Which of 10 films that contain germanium comes to an ionisation energy of 5.4 eV, give or take 0.1 eV? To find out, LAK calculations in VASP 6.6.1 are run for one candidate at a time. Before these calculations, each structure was relaxed with r2SCAN. The table below lists the band gap for each candidate, taken from earlier calculations.

```
candidate	crystal structure	film	band gap (eV)
Si5Ge(100)	Imm2	3.9 Å, H-capped	2.64
SiGeO4(010)	Pc	21.2 Å	3.48
ZrGeO4(001)	I4_1/a	10.5 Å	4.67
Li2GeO3(100)	Cmc2_1	14.5 Å	4.62
CaGaGeH(11-20)	P3m1	4.2 Å	0.76
Al4GeO8(001)	C2/m	15.1 Å	2.94
GeSnTeSe(11-20)	R3m	8.4 Å	0.98
Ge6TeSe5(010)	Cm	11.9 Å	1.04
GeO2(100)	rutile	4.4 Å	3.40
HfGeO4(010)	Cmmm	13.3 Å	2.19
```

For films that contain germanium, earlier calculations indicate that where the band gap is larger, the ionisation energy is mostly higher as well. This trend steers the search.

1. Starting with Ge6TeSe5(010), the calculation gives 5.1 eV.
2. The value is too low, which points to a larger band gap. The next choice, Si5Ge(100) at 2.64 eV, yields 5.3 eV.

This meets the target of 5.4 eV within the tolerance, so this crystal is the match, after two runs.